**Solution sheet: isotropic strain and the minimum direct gap of Mg2Ge (antifluorite)**

For Mg2Ge (antifluorite), the minimum direct gap should be 0.72 eV, within 0.04 eV. Which isotropic strain gives this? PBE calculations in the unnamed plane-wave code are used to find out. The choice of setting is limited to -2.96, 0, +0.44, +1.44 and +2.1 %.

Start at 0 %. The result is 0.95 eV. Too high. One point cannot show the direction. We try −2.96 % and get 1.46 eV.

The last two runs give a straight line. It reaches the target at about +1.33 %. We run at +1.44 %, the nearest setting, and get 0.71 eV. The value lies within the tolerance, so we stop.